# Biaxial strain in the (0001) plane required for a target band gap in ZnS (P6_3mc)

To find the biaxial strain in the (0001) plane giving ZnS (P6_3mc) a band gap of 2.757 eV (tolerance 0.004 eV), a series of r2SCAN calculations was run in GPAW. Runs are limited to -1.6, -0.8, 0, +0.8 and +1.6 %.

Run 1 at 0 % gives 2.728 eV. This is below the target. Since one run does not show which direction to take, a second run is made at −1.6 %. It gives 2.757 eV. This meets the target of 2.757 eV within the tolerance, and the search stops here.